Tuning the volume per atom of AlBP2 (P3m1) by strain along [1-100] under uniaxial stress

Target: a volume per atom of 15.46 Å³ for AlBP2 (P3m1), within 0.03 Å³. Setting: strain along [1-100] under uniaxial stress. Method: PBEsol in Quantum ESPRESSO. Calculations are available only at -3, -1.5, 0, +1.5 and +3 %.

We start at 0 %. This gives 15.76 Å³.

So far the value is too high. The next setting is -3 %, chosen because stretching a crystal usually gives it more volume. It gives 15.46 Å³.

The result lies within the tolerance. The search ends after two runs.